Which biaxial strain in the (10-10) plane gives Al7InN8 (P3m1) a mean nearest-neighbour distance of 1.894 Å, within 0.002 Å? Calculations with PBEsol, carried out in VASP, settle this. The accessible settings are limited to -2, -1, 0, +1 and +2 %.

The initial run is made at +2 % and gives 1.926 Å. The value so far is too high. It is known that stretching a crystal usually moves its atoms apart. The next run therefore uses 0 %, which gives 1.905 Å.

A linear estimate from the last two results points to about −1.0 %. The closest setting that can be used is −1 %. It yields 1.895 Å. This lies within the tolerance of the target, and the search ends.